The target is a mean nearest-neighbour distance of 2.680 Å for Ta6AlAg (Pm-3), with a tolerance of 0.001 Å. The biaxial strain in the (001) plane is varied, and each setting is calculated with PET-OMat-S in UPET. Only the values -0.75, 0, +0.75 and +1.5 % can be sampled in the calculations.

We start at 0 %. The result is 2.675 Å. The value so far is too low. We know that stretching a crystal usually moves its atoms apart. The next run therefore used +0.75 %. It gave 2.681 Å. The result is within the tolerance, so the search stops. In total we made two runs.